Selecting one of the crystals that contain zirconium by its transverse speed of sound

The transverse speed of sound of 13 crystals that contain zirconium is not yet known. One with 3.2 km/s, within 0.1 km/s, is wanted. They are calculated one at a time with PBE in VASP 6.6.1. The candidates and their known mean atomic mass are as follows:

<table>
<tr><th>candidate</th><th>structure</th><th>mean atomic mass (u)</th></tr>
<tr><td>ZrGeN2</td><td>R-3m</td><td>47.97</td></tr>
<tr><td>ZrVN2</td><td>P4/mmm</td><td>42.55</td></tr>
<tr><td>BaZrO3</td><td>cubic perovskite</td><td>55.31</td></tr>
<tr><td>ZrN</td><td>rock salt</td><td>52.62</td></tr>
<tr><td>ZrCoAs</td><td>half-Heusler</td><td>75.03</td></tr>
<tr><td>Sr3Zr2SnO9</td><td>P4/mmm</td><td>47.20</td></tr>
<tr><td>ZrSiS</td><td>P4/nmm</td><td>50.46</td></tr>
<tr><td>Ca2ZrPbO6</td><td>P4/mmm</td><td>47.46</td></tr>
<tr><td>ScZrRu6C2</td><td>P4/mmm</td><td>76.66</td></tr>
<tr><td>ZrCu2Hg</td><td>Heusler</td><td>104.73</td></tr>
<tr><td>ZrSi3O8</td><td>P2/m</td><td>25.29</td></tr>
<tr><td>ZrHfSi2</td><td>P4/mmm</td><td>81.47</td></tr>
<tr><td>BaSrZrTiO6</td><td>Pmmm</td><td>46.00</td></tr>
</table>

Among crystals that contain zirconium, those with a higher mean atomic mass mostly have a lower transverse speed of sound. Earlier results show this. The search uses it.

The search starts with ZrVN2. The result is 4.6 km/s. The result lies above the target. Next is ZrCoAs, with a higher mean atomic mass of 75.03 u. It gives 3.3 km/s. This crystal meets the target of 3.2 km/s. The search stops here.